Strain along [110] under uniaxial stress as a means of setting the band gap of C (diamond)

We determine the strain along [110] under uniaxial stress at which the band gap of C (diamond) reaches 3.793 eV to within 0.010 eV, using PBEsol calculations performed with VASP. In the present work, only the settings -2.4, -1.6, -0.8 and 0 % were accessible to calculation.

We begin at -1.6 %, which gives 3.880 eV. The first value is above the target, and a single point cannot show the trend. A run at 0 % therefore follows, giving 4.022 eV. From a linear estimate through the last two points, the target is expected near -2.58 %. We therefore run at -2.4 %, the closest available setting, and obtain 3.799 eV. The result agrees with the target of 3.793 eV within the tolerance, which concludes the search.